The study seeks the pressure at which NiCu (P3m1) has a lattice parameter c of 8.125 Å, within 0.005 Å. We run PBEsol in GPAW to find it. Runs are available at 0, 2, 4 and 8 GPa and at no other setting.

The first run, at 0 GPa, gives 8.177 Å. With the value too high, the study turns to the side that the physics favours, because pressure usually shortens the lattice parameters. It runs 2 GPa and obtains 8.149 Å.

The last two runs define a straight line that hits the target at about 3.7 GPa. We calculate at the nearest available setting, 4 GPa, which gives 8.122 Å. That meets the target of 8.125 Å within the tolerance, and the search stops after three runs.